Exercise: which of 12 crystals that contain titanium has an elastic constant C33 of 354 GPa, within 10 GPa? The elastic constant C33 is calculated with PET-OMat-S in UPET, one candidate at a time.

Each candidate's formation energy is known from earlier calculations and is shown in the table.

| candidate | structure | formation energy (eV/atom) |
|---|---|---|
| TiVWC2 | R3m | -0.488 |
| TiCu2Ag | I-4m2 | 0.045 |
| Ti3Al3RhRu5 | P4mm | -0.774 |
| TiNb2CoCu6 | P4mm | 0.024 |
| Zr2TiNbN4 | P4/mmm | -1.547 |
| TiPtN2 | R-3m | -0.132 |
| TiAlN2 | P4/mmm | -1.362 |
| TiSi4GeN8 | I-4 | -0.903 |
| Ti2NbRu3 | P4/mmm | -0.560 |
| Ti2NiRuSi2 | R-3m | -0.366 |
| TiAlMoC | P-3m1 | -0.493 |
| Ti12Si4BC | P-62m | -0.634 |

What do earlier results tell us? For crystals that contain titanium, the elastic constant C33 is mostly lower when the formation energy is higher. We pick candidates with this in mind.

The first candidate is Ti2NbRu3. Its elastic constant C33 comes out as 329 GPa.

We are too low. A crystal with a lower formation energy should help. Ti12Si4BC has -0.634 eV/atom and gives 222 GPa.

For Ti12Si4BC the value moved the wrong way. The rule of thumb fails here. The formation energy alone does not decide the result. We continue. We are too low. A crystal with a lower formation energy should help. TiAlN2 has -1.362 eV/atom and gives 357 GPa.

The search ends here, since this crystal is the one we looked for.